You wanted to know at which share of B replaced by Al BN (single layer) has a band gap of 3.80 eV, to within 0.09 eV. I ran rSCAN in VASP at several settings to find out. Only 0, 25, 50, 75 and 100 % are available as settings for these runs.

The run at 25 % came first, with 4.59 eV. The value was above the target, so I added a run at 50 % to see the direction. That gave 3.84 eV. Since that falls inside the tolerance, no further runs were needed. In total it took two runs.